Calculations with PBEsol in VASP were used to determine at which share of Pb replaced by Sn the mean nearest-neighbour distance of PbTe (rock salt) came to 3.1802 Å, within 0.0040 Å. Runs were possible at 0, 25, 50, 75 and 100 % and at no intermediate or further settings.

A first run was made at 100 % and gave 3.1399 Å.

At the outermost setting the value was too low. This left the settings on one side only, and of these 50 % was taken next. It gave 3.1811 Å.

The result lay within the tolerance of the target, so the search for 3.1802 Å was complete after two runs.

By interpolation between the runs, the value of exactly 3.1802 Å would have been obtained at about 51.1 %.